The question is at which biaxial strain in the (0001) plane the volume per atom of CaCO3 (R-3c) reaches 12.779 Å³, within 0.010 Å³. This is answered by calculations with PET-OMat-S in UPET. Runs can only be performed at the following settings: -0.8, 0, +0.8 and +1.6 %.

At 0 %, a value of 12.710 Å³ is obtained.

The value so far is too low. Since stretching a crystal usually gives it more volume, the next run uses +1.6 %, which gives 12.849 Å³.

The linear estimate based on the last two points is about +0.79 %. Since +0.8 % is the nearest setting that can be used, it was run next and yields 12.783 Å³.

With this, the tolerance is satisfied and the search was stopped.

The runs are summarized in the following table, in chronological order.

```
strain (%)	volume per atom (Å³)
0	12.710
1.6	12.849
0.8	12.783
```